### Finding a crystal with a given longitudinal speed of sound among crystals that contain zirconium

Here it is shown how one of 12 crystals that contain zirconium can be found with a longitudinal speed of sound within 0.09 km/s of 7.20 km/s. Each calculation is made with MACE-MPA-0 in MACE 0.3.16 and covers a single candidate. From earlier calculations, the mean nearest-neighbour distance is already available for every candidate. These values are shown below.

| candidate | mean nearest-neighbour distance (Å) |
|---|---|
| ZrGeO4 (P4/nbm) | 1.8806 |
| ZrTi5CrN7 (I4mm) | 2.0712 |
| ZrNbO4 (R-3m) | 2.1889 |
| Zr3HfCr2N6 (P-62m) | 2.1889 |
| Zr2N2O (I4/mmm) | 2.0709 |
| Zr3MoSi2 (Fmm2) | 2.6991 |
| ZrHfCo4SiGe3 (Amm2) | 2.3868 |
| MgZrO3 (R-3) | 2.0631 |
| Zr3GeO8 (C2/m) | 2.0064 |
| SrSc2ZrO6 (Pmc2_1) | 2.1271 |
| ScZrAg5Hg (Amm2) | 2.9671 |
| MgZr2P3Cl (P4/mmm) | 2.5888 |

For crystals that contain zirconium, the mean nearest-neighbour distance and the longitudinal speed of sound have mostly moved in opposite directions in earlier results: a larger mean nearest-neighbour distance went with a lower longitudinal speed of sound. The next candidate is chosen on this basis. The search is started with MgZr2P3Cl. Its longitudinal speed of sound comes out as 6.53 km/s. The result lies below the target. For this reason ZrHfCo4SiGe3 is taken next, as its mean nearest-neighbour distance is smaller (2.3868 Å). A value of 5.56 km/s is obtained. For ZrHfCo4SiGe3, the result moved away from the target rather than towards it. It can be seen that mean nearest-neighbour distance is not the only thing that matters. The search is therefore carried on. A smaller mean nearest-neighbour distance should bring the value up, so Zr3GeO8 is chosen, with 2.0064 Å. Its result is 7.47 km/s. A linear estimate from the last two results gives a mean nearest-neighbour distance of about 2.0602 Å for the target. Among those left, MgZrO3 is nearest with 2.0631 Å. It gives 7.17 km/s. With this crystal the target is reached, so no further candidates need to be calculated.